Among 11 crystals that contain antimony, the one with a band gap of 0.60 eV, within 0.04 eV, is sought. The band gap is calculated for one candidate at a time with LDA (VWN) in FLEUR. Structural relaxation was carried out with PBEsol before the calculations reported here. The table below summarizes the mean atomic mass of each candidate, which does not need to be calculated.

```
candidate,structure,mean atomic mass (u)
HfNi2Sb,Heusler,104.4
Na9SbP2,Immm,32.6
CdCuSb,half-Heusler,99.2
La4SbAs3,Pm-3m,112.8
In2BiSb,P4mm,140.1
K2Mg2SbAs,Imma,53.9
Ca3Sb2,P-3m1,72.8
CsK2Sb,Heusler,83.2
YNiSb,half-Heusler,89.8
MnPd2Sb,Heusler,97.4
Al2SbAs,P-4m2,62.7
```

In earlier results for crystals that contain antimony, the mean atomic mass and the band gap mostly change in opposite directions. This relation, limited to crystals that contain antimony, served as a guide in the search.

1. Starting with HfNi2Sb, a value of 0.00 eV is obtained.
2. A crystal with a lower mean atomic mass is required because the result lies below the target. Al2SbAs, with a mean atomic mass of 62.7 u, is calculated next and gives 0.60 eV.

This crystal is thus the one sought, and no further candidates were calculated. In total, two runs were made.